Selection from crystals that contain lithium by Young's modulus

Here the question is which of 12 crystals that contain lithium reaches a Young's modulus of 116.6 GPa within 4.0 GPa, answered by calculating one candidate at a time with PET-OMAD-S in UPET 0.3.1.

Listed below is the volume per atom for each candidate, as known from earlier calculations.

```
candidate            volume per atom (Å³)
LiIn3As2Se2 (P-4m2)                 27.05
LiI (zinc blende)                   31.66
Ca4Li4SbAs2P (Fmm2)                 21.42
Li2MgPb (Heusler)                   19.10
Na7LiSe4 (P-43m)                    25.02
LiIn3 (Cu3Au type)                  22.37
LiAl2Pd (Heusler)                   13.82
Li3NbTeS3 (R3m)                     28.43
BaLi (CsCl type)                    40.54
LiZn2 (P6/mmm)                      14.27
Li4H3I (Pm-3m)                      15.70
LiPt7 (Fm-3m)                       14.54
```

The choice of candidates was guided by earlier results for crystals that contain lithium, in which those with a larger volume per atom mostly show a lower Young's modulus.

For LiIn3As2Se2, the first candidate, the result is 47.6 GPa. Below target. Next is Li2MgPb, chosen for its smaller volume per atom (19.10 Å³), with the result 37.0 GPa. The result for Li2MgPb moved away from the target, contrary to the rule of thumb, so the volume per atom is evidently not all that counts. Since the value is below the target, the next choice is LiAl2Pd, whose volume per atom is smaller at 13.82 Å³. The result is 118.8 GPa. This crystal is therefore the one sought, and the search ends here.